Finding the biaxial strain in the (0001) plane that gives Sb2S3 (R-3m) a target mean nearest-neighbour distance

Which biaxial strain in the (0001) plane brings the mean nearest-neighbour distance of Sb2S3 (R-3m) to 2.742 Å, within 0.001 Å? Calculations with rVV10 in the unnamed plane-wave code can answer this. No settings other than -1.5, -1, -0.5 and 0 % can be used for the runs.

At 0 %, the calculation gives 2.756 Å. Because stretching a crystal usually moves its atoms apart, and the current value is too high, the appropriate next step is −0.5 %. The run there gives 2.751 Å.

Drawing a straight line through the two most recent points puts the target near −1.40 %, so the next run is at −1.5 %, the closest setting available, and it yields 2.742 Å. The result is within the tolerance, which ends the search after three runs.

All of the runs discussed so far are collected in the following table, in the sequence in which they were performed.

```
strain (%)  mean nearest-neighbour distance (Å)
0                                         2.756
−0.5                                      2.751
−1.5                                      2.742
```